Calculations at the r2SCAN level in VASP were used to locate the pressure at which RbHgBr3 (cubic perovskite) attains a mean nearest-neighbour distance of 2.9847 Å, to within 0.0050 Å. Runs can be carried out only at 0, 1, 2, 3 and 4 GPa, with no intermediate settings.

Starting at 0 GPa, we obtain 3.0195 Å.

With the current value too high, the choice of the next setting follows from the fact that pressure usually brings the atoms closer together. Accordingly, 2 GPa is calculated next and yields 2.9589 Å.

A straight line through the last two runs reaches the target at about 1.1 GPa. The nearest available setting is 1 GPa, which gives 2.9867 Å.

This value is within the tolerance, so the search ends after three runs.

All runs described above are summarised below, listed in the sequence in which they were performed.

```
pressure (GPa)  mean nearest-neighbour distance (Å)
0                                            3.0195
2                                            2.9589
1                                            2.9867
```